This entry looks for a work function of 4.685 eV, to within 0.030 eV, among 11 films with (010) faces that contain germanium, calculating one candidate at a time with PBE in VASP.

Mean nearest-neighbour distances for each candidate, from earlier calculations:

```
candidate       crystal structure                    film  mean nearest-neighbour distance (Å)
CoNiGe2(010)               Pmc2_1                  11.9 Å                               2.3315
WSiGe(010)                   Cmcm                   8.1 Å                               2.5916
ZrSiGe(010)                  Fdd2                   6.8 Å                               2.6369
Au2GeSn3(010)                   –  8 Å, Au at the surface                               2.7446
TiMoGe2(010)                P-6m2                   7.6 Å                               2.5831
Ni2Ge(010)                   Pnma                   3.8 Å                               2.4204
PdGe(010)                    Pnma                   5.3 Å                               2.4941
Si2GeSnC2(010)                 Cm                   5.2 Å                               1.9936
NiPtGe2(010)               P2_1/m                   7.3 Å                               2.3966
CoNiSiGe(010)              P2_1/m                   4.9 Å                               2.2563
NiPtSiGe(010)              P2_1/m                   3.6 Å                               2.2945
```

Within films with (010) faces that contain germanium, earlier results mostly pair a larger mean nearest-neighbour distance with a smaller work function. The selection follows this.

A first calculation on PdGe(010) returns 4.478 eV.

Since this falls short, a candidate with a smaller mean nearest-neighbour distance is chosen: NiPtGe2(010) (2.3966 Å), which returns 4.630 eV.

The linear estimate from the last two results is a mean nearest-neighbour distance of about 2.3613 Å. Of the crystals left, CoNiGe2(010), at 2.3315 Å, is nearest, and it gives 4.390 eV.

CoNiGe2(010) moves the value away from the target, contrary to the rule of thumb. The mean nearest-neighbour distance alone does not decide the outcome, so the search continues. With the value too low, CoNiSiGe(010) comes next for its smaller mean nearest-neighbour distance of 2.2563 Å, and it gives 4.693 eV.

That matches the target within tolerance, and the search ends with this crystal.